Finding the strain along [100] under uniaxial stress at which HfTi3O8 (Immm) reached a chosen volume per atom

The task was to find the strain along [100] under uniaxial stress that brought the volume per atom of HfTi3O8 (Immm) to 10.97 Å³, within 0.01 Å³. Each run was an r2SCAN calculation done in the unnamed plane-wave code. We could only run calculations at -0.8, 0, +0.8 and +1.6 %, so we limited the search to these settings.

We started at +1.6 % and got 11.00 Å³.

At this point the value was too high. We knew that stretching a crystal usually gives it more volume, so we chose +0.8 % as the next setting, on the side that this pointed to. It gave 10.97 Å³.

That result fell within the tolerance of the target, and we ended the search after two runs.